Among 9 crystals of space group P4/nbm, we look for one with a lattice parameter a of 8.342 Å, to within 0.010 Å. Candidates are calculated one after another with PBE+U in VASP 6.6.1. The following table lists the mean atomic mass of the candidates, which is known beforehand.

| candidate | mean atomic mass (u) |
|---|---|
| Gd2Ga12Ni | 80.7 |
| Gd2Al4Ga8Pd | 72.4 |
| Eu2Ga12Ni | 80.0 |
| Eu2NiSi12 | 46.6 |
| Gd2Al12Cu | 46.8 |
| EuAl2Te4 | 102.3 |
| Gd2Ga12Pd | 83.8 |
| Eu2Ga10AgSi2 | 77.7 |
| Gd2Al12Pt | 55.6 |

Among crystals of space group P4/nbm, a higher mean atomic mass has mostly gone with a larger lattice parameter a in earlier results. The search uses this as a guide. For Gd2Ga12Ni, the first candidate, the calculated lattice parameter a is 6.030 Å. The value is below the target. The next candidate, EuAl2Te4, has a higher mean atomic mass of 102.3 u and yields 8.342 Å. This is the crystal that was looked for. The search took two runs.